Among 15 crystals that contain gallium, a crystal with a minimum direct gap of 0.75 eV, within 0.07 eV, is sought. Candidates are calculated one after the other with PBEsol in Quantum ESPRESSO. The table below lists the known mean atomic mass of each candidate.

```
candidate,structure,mean atomic mass (u)
AlGa2InP4,Amm2,51
Ba3VGa3Si2O14,P321,41
AlGa6As5P2,R3m,63
Sc3GaCu4O8,P-3m1,37
GaAl3N4,Pmn2_1,26
AlGa3Sb4,P-43m,90
AlGa2InSb4,Pm,96
Sc3GaN4,Cmmm,33
Al5GaAs6,Pmm2,55
GaAlN2,P-6m2,31
Sr6GaAs5,P6_3/mcm,81
Ga4P3F3,Cm,43
AlGa2As2P,I-4m2,58
AlGa2Sb2As,P3m1,81
Ga3AsP2,Cc,58
```

Among crystals that contain gallium, a higher mean atomic mass has mostly been found together with a smaller minimum direct gap in earlier results. The choice of the next candidate is guided by this.

A first calculation was made for Sc3GaCu4O8, giving 1.44 eV.

Since the result was too high, Al5GaAs6 was chosen next for its higher mean atomic mass of 55 u. A value of 1.31 eV was obtained.

That is too high, so the next candidate should have a higher mean atomic mass: AlGa6As5P2, with a mean atomic mass of 63 u. It gives 0.75 eV.

The target of 0.75 eV is met by this crystal, so the search is ended here.